This workflow searches 13 crystals of space group Pmn2_1 for a band gap of 3.692 eV, accepting results within 0.200 eV. Each candidate is calculated in turn with mBJ in VASP. Structural relaxation was carried out separately, using PBEsol, before the properties were calculated. The candidates, with their known values of mean atomic mass, are as follows.

| candidate | mean atomic mass (u) |
|---|---|
| GeSnO4 | 43 |
| ZnGeN2 | 42 |
| OsSnO | 108 |
| ScNbSi2 | 49 |
| HfSnO4 | 60 |
| AlBN2 | 16 |
| OsSnSe | 129 |
| Zn3TeN4 | 47 |
| MgZnO2 | 30 |
| AlHO2 | 15 |
| Al2AsP | 40 |
| FeSeS | 56 |
| OsSnTe | 146 |

Earlier results for crystals of space group Pmn2_1 show that those with a higher mean atomic mass mostly have a smaller band gap, and this guides the choice of the next candidate.

The calculation for Al2AsP, the first candidate, yields a band gap of 2.302 eV.

The last result is short of the target, so the search moves to AlHO2, which has a lower mean atomic mass (15 u). It returns 7.862 eV.

Drawing a straight line through the two most recent results points to a mean atomic mass near 34 u. We therefore try MgZnO2 (30 u) and obtain 3.631 eV.

As this falls within the tolerance, the search ends with this crystal after three runs.